**Screening crystals that contain zirconium for a prescribed effective electron mass**

A crystal with an effective electron mass of 1.431 mₑ within 0.080 mₑ is sought among 15 crystals that contain zirconium. The calculations, performed one candidate at a time, employ r2SCAN in VASP. For each candidate, the minimum direct gap has been determined in earlier calculations. These values are collected below.

| candidate | minimum direct gap (eV) |
|---|---|
| KLaZr2O6 (I-42m) | 4.22 |
| ZrHf3O8 (Amm2) | 5.06 |
| Zr2HfPb3S9 (Cmmm) | 1.27 |
| Zr2NbAlO8 (I-4) | 3.62 |
| ZrO2 (P4_2/nmc) | 4.68 |
| ZrZnO3 (I4/mcm) | 1.10 |
| ZrHfPb2O6 (Fm-3m) | 2.90 |
| PbZrO3 (P4mm) | 3.06 |
| ZrHf2SiO8 (R3m) | 2.91 |
| ZrSn2Pb3O9 (P4/mmm) | 3.12 |
| CaZrAl2O6 (P4/mmm) | 2.85 |
| ZrCoAs (half-Heusler) | 2.16 |
| SrCaZr2O6 (I-42m) | 4.32 |
| ZrHfO4 (P4/nbm) | 4.42 |
| ZrGe2SnO6 (Fm-3m) | 1.92 |

Among crystals that contain zirconium, previous calculations indicate that a larger minimum direct gap generally accompanies a larger effective electron mass, and the selection is made accordingly. Calculation of the effective electron mass of Zr2HfPb3S9, the first candidate, gives 0.329 mₑ. With the result too low, CaZrAl2O6 is selected for its larger minimum direct gap (2.85 eV). Its calculated value is 0.638 mₑ. The result being too low, the search proceeds to Zr2NbAlO8, whose minimum direct gap of 3.62 eV is larger. It returns 1.427 mₑ. Accordingly, this is the crystal in question, and the search ends here.